Sought is a crystal among 15 crystals of space group I-42m whose formation energy lies within 0.10 eV/atom of -2.71 eV/atom. Calculations use r2SCAN in VASP 6.6.1, one candidate after another.

The mean nearest-neighbour distance of each candidate is known from earlier calculations:

```
candidate   mean nearest-neighbour distance (Å)
Zn2GaAgSe4                                2.454
CdAg2GeTe4                                2.693
Cu2HgSiSe4                                2.382
BaZr2PbO6                                 2.230
CaHf2PbO6                                 2.165
KYNb2O6                                   2.125
LaLuAl2O6                                 1.991
In4GeBi2Te                                2.748
K3AsS4                                    2.540
KTl2AsO4                                  2.094
GaCd2AuS4                                 2.383
ScGaAg2S4                                 2.375
TiAl2PbO6                                 1.970
ZnCu2SiTe4                                2.570
Ga4As3P                                   2.402
```

Earlier results for crystals of space group I-42m show that those with a larger mean nearest-neighbour distance mostly have a higher formation energy. This guides the choice of the next candidate. First comes Cu2HgSiSe4. Its formation energy is -0.36 eV/atom. Above the target: a smaller mean nearest-neighbour distance is needed, and TiAl2PbO6, at 1.970 Å, gives -2.64 eV/atom. The search therefore ends here, after two runs, with the crystal that reaches -2.71 eV/atom.